# Finding a target formation energy among crystals that contain aluminium

Among 13 crystals that contain aluminium, one is sought whose formation energy lies within 0.040 eV/atom of -0.688 eV/atom. Candidates are calculated one after the other, using PBE in Quantum ESPRESSO. Below is the volume per atom for every candidate. These values were calculated earlier.

| candidate | structure | volume per atom (Å³) |
|---|---|---|
| Al2CdTe4 | I-4 | 33.7 |
| TaAl2Ni | I4/mmm | 14.9 |
| Al4NiRhRu2 | R-3m | 13.1 |
| AlIn5N6 | R3 | 14.9 |
| NbV2Al | Ama2 | 15.1 |
| AlIn5As6 | Cm | 28.5 |
| Y4AlGaN6 | P-3m1 | 12.9 |
| Al4P3N | Amm2 | 17.9 |
| AlGaO3 | cubic perovskite | 10.0 |
| Al3CoNiIr | P4mm | 12.5 |
| Al3InAs4 | P-43m | 24.9 |
| AlIn2N3 | I-4m2 | 14.0 |
| AlB2N3 | I-4m2 | 7.4 |

Earlier results for crystals that contain aluminium show that a larger volume per atom mostly goes with a higher formation energy. This guides the choice of candidates.

First candidate: AlB2N3, with a formation energy of -0.977 eV/atom. The value falls short. Moving to a larger volume per atom, the next candidate is Al3CoNiIr (12.5 Å³). It gives -0.699 eV/atom. The search ends with this crystal, after two runs. Its result is within the tolerance.